The question is at which biaxial strain in the (001) plane the mean nearest-neighbour distance of Li2MnFeO4 (P2) reaches 2.0010 Å, within 0.0010 Å. Calculations with PBE in VASP answer it. The permitted settings are -1.5, -1, -0.5 and 0 %. Runs at other settings are not possible.

Starting at −0.5 % gives a value of 1.9953 Å. The result up to now is too low. The relevant fact is that stretching a crystal usually moves its atoms apart. This points toward 0 %. At 0 % the value is 2.0015 Å. The result matches the target of 2.0010 Å within the tolerance. The search stops after two runs. Interpolation between the runs puts exactly 2.0010 Å at about −0.040 %.